Calculations with PBEsol in the unnamed code were used to determine the biaxial strain in the (001) plane at which NiGe (Pnma) attains a mean nearest-neighbour distance of 2.312 Å, within 0.001 Å. Only the settings -3, -2, -1 and 0 % are accessible in the present set of runs.

At 0 %, the initial calculation yields 2.322 Å. At this stage the result was too high. It is known that stretching a crystal usually moves its atoms apart, so -2 % was chosen next, giving 2.312 Å. Since this result is within the tolerance, no further runs were needed. In total, the search took two runs.